The aim is to identify, among 10 crystals that contain arsenic, one with a density of 5.763 g/cm³ within 0.080 g/cm³, and to this end the candidates are calculated one at a time with PET-MAD-S 1.6 in UPET. The search can draw on the mean atomic mass, known for every candidate and set out in the table below.

| candidate | structure | mean atomic mass (u) |
|---|---|---|
| Ga4SbAs2P | Amm2 | 72.7 |
| CdGeAs2 | Aem2 | 83.7 |
| Cu4SnAs4 | P-43m | 74.7 |
| Al2GaAs3 | Imm2 | 58.1 |
| Al4Sb2AsP | P3m1 | 57.2 |
| AlIn5SbAs3P2 | P1 | 84.1 |
| MgGeSbAs | P-4 | 73.4 |
| Al2GaAs2P | Imm2 | 50.8 |
| LaAsSe3 | P2_1/m | 90.1 |
| Al2InAs3 | I-4m2 | 65.6 |

The choice of candidates is guided by earlier results for crystals that contain arsenic, in which the density is mostly higher where the mean atomic mass is higher.

The search opens with Al2GaAs3, for which the density comes to 4.212 g/cm³. Since this is too low, a crystal with a higher mean atomic mass is taken next: AlIn5SbAs3P2, with a mean atomic mass of 84.1 u, which gives 5.084 g/cm³. The result lies below the target, so the next candidate should have a higher mean atomic mass. This is LaAsSe3, whose mean atomic mass is 90.1 u, and it yields 5.794 g/cm³. The search therefore ends with this crystal, which matches the target of 5.763 g/cm³ after three runs.